The task is to find, among 9 crystals of space group I-42d that contain oxygen, a crystal whose effective hole mass is 2.77 mₑ within 0.08 mₑ. Each candidate is computed in turn with r2SCAN in VASP 6.6.1. Here are the candidates together with their minimum direct gap, taken from earlier calculations.

| candidate | minimum direct gap (eV) |
|---|---|
| SiO2 | 6.526 |
| CaGeH2O4 | 5.026 |
| Mg2TiO4 | 4.920 |
| ZnSnO2 | 0.321 |
| GePbH2O4 | 4.528 |
| NaInO2 | 1.923 |
| SrGeH2O4 | 4.992 |
| MgCdO2 | 1.667 |
| Al2CO | 2.743 |

To guide the choice, we use a trend from earlier results for crystals of space group I-42d that contain oxygen: those with a larger minimum direct gap mostly have a larger effective hole mass.

To start, we take NaInO2, which gives 1.00 mₑ. To bring the value up, the next candidate has a larger minimum direct gap: SiO2 (6.526 eV). It returns 3.23 mₑ. Drawing a straight line through the last two points suggests a minimum direct gap of roughly 5.577 eV. We take CaGeH2O4, with 5.026 eV, and obtain 2.79 mₑ. Since this crystal meets the target, the search is complete after three runs.